This section looks for the biaxial strain in the (001) plane that gives LiInTe2 (I-42d) a mean nearest-neighbour distance of 2.8120 Å, allowing a tolerance of 0.0030 Å. The calculations were carried out with SevenNet-l3i5 in SevenNet 0.13.0. The calculations were limited to the settings 0, +1.5, +3 and +4.5 %. Any answer therefore refers to one of these values rather than to a point in between.

At 0 %, the first calculation gives 2.7938 Å. It is known that stretching a crystal usually moves its atoms apart. As the result up to this point was too low, this pointed towards +1.5 %, which gave 2.8128 Å. This is within the tolerance, so the search ended here.